A target elastic constant C12 among crystals that contain copper

The search covers 11 crystals that contain copper. Target: an elastic constant C12 of 213 GPa, within 4 GPa. Each candidate is calculated in turn, with PBEsol in the unnamed plane-wave code.

Each candidate has a formation energy from earlier calculations. These are listed below.

<table>
<tr><th>candidate</th><th>structure</th><th>formation energy (eV/atom)</th></tr>
<tr><td>Ni3Cu3Sn2</td><td>P-6m2</td><td>-0.1203</td></tr>
<tr><td>CuIr3</td><td>P-6m2</td><td>0.1127</td></tr>
<tr><td>CuInS2</td><td>I-42d</td><td>-0.5200</td></tr>
<tr><td>TiCu4Ru</td><td>F-43m</td><td>-0.0311</td></tr>
<tr><td>CaCu2S2</td><td>I4/mmm</td><td>-0.9070</td></tr>
<tr><td>ZnCuS2</td><td>P-4m2</td><td>-0.4811</td></tr>
<tr><td>In2Ni3Cu</td><td>P-6m2</td><td>-0.0483</td></tr>
<tr><td>BeCu2GeTe4</td><td>I-4</td><td>-0.1260</td></tr>
<tr><td>Cu7Pd</td><td>Fm-3m</td><td>-0.0445</td></tr>
<tr><td>ZrCu2Si2</td><td>I4/mmm</td><td>-0.5458</td></tr>
<tr><td>CuAuPd2</td><td>P3m1</td><td>-0.0245</td></tr>
</table>

Earlier results for crystals that contain copper show a trend. Those with a higher formation energy mostly have a higher elastic constant C12. This guides the choice.

Candidate one is TiCu4Ru. Result: 136 GPa. Too low. CuIr3, with a higher formation energy of 0.1127 eV/atom, comes next. It yields 211 GPa. This is the crystal sought. The search ends.